The goal here is to find the thickness of a hydrogen-capped film with (11-20) faces at which Si (P6_3/mmc) has a band gap of 1.62 eV, within 0.09 eV. We answer this with PBEsol, using GPAW. Keep in mind that the settings are fixed in advance. Only 3.8, 5.7, 7.7 and 9.6 Å can be used.

We start at 5.7 Å. This gives 2.09 eV.

We are above the target, but one run cannot tell us the direction. A second run at 9.6 Å gives 1.23 eV.

Between 5.7 Å and 9.6 Å, the value passes the target. So the next run is at 7.7 Å, and it yields 1.59 eV.

Since this is close enough to 1.62 eV, the search is complete.